Calculations with PBEsol in VASP 6.6.1 were made to find at which strain along [110] under uniaxial stress the mean nearest-neighbour distance of SrHfO3 (I4/mcm) would come to 2.1612 Å, with a tolerance of 0.0006 Å. No settings other than -1.5, -0.75, 0, +0.75 and +1.5 % could be used for the runs.

Starting at +0.75 %, the calculation gave 2.1720 Å. Because stretching a crystal usually moves its atoms apart, and the value up to this point was too high, -0.75 % was taken as the next setting. It yielded 2.1660 Å. By a linear estimate through the last two points, the target lay at about -1.95 %. At -1.5 %, the nearest setting that could be used, the result was 2.1610 Å. The result was therefore close enough to the target of 2.1612 Å, and no further runs were made.